Which thickness of a film with (001) faces gives MgTa2O6 (P4_2/mnm) a band gap of 2.650 eV, within 0.020 eV? Runs with PBEsol in Quantum ESPRESSO are used to find it. Runs are available only at 4.6, 9.2, 13.8 and 18.4 Å.

The first setting is 13.8 Å. It gives 2.698 eV. The result is too high. To learn the direction, a second run is made at 4.6 Å. It gives 1.604 eV. The target lies between the results at 4.6 Å and 13.8 Å. The next run is at 9.2 Å, between them. It gives 2.644 eV. The search finished after three runs. The last result is within the tolerance.